## Pressure required for a target density in Ti2Al3Co (P4mm)

Ti2Al3Co (P4mm): the pressure is sought at which the density equals 4.56 g/cm³ within 0.01 g/cm³. Runs use r2SCAN in VASP. The available settings are limited to 0, 2.5, 5 and 7.5 GPa.

The search begins at 0 GPa, with a result of 4.49 g/cm³. Current result: too low. Because pressure raises the density, the search moves to 2.5 GPa. Result: 4.57 g/cm³. The result lies within tolerance. Total: two runs. The interpolated setting for exactly 4.56 g/cm³ is about 2.19 GPa.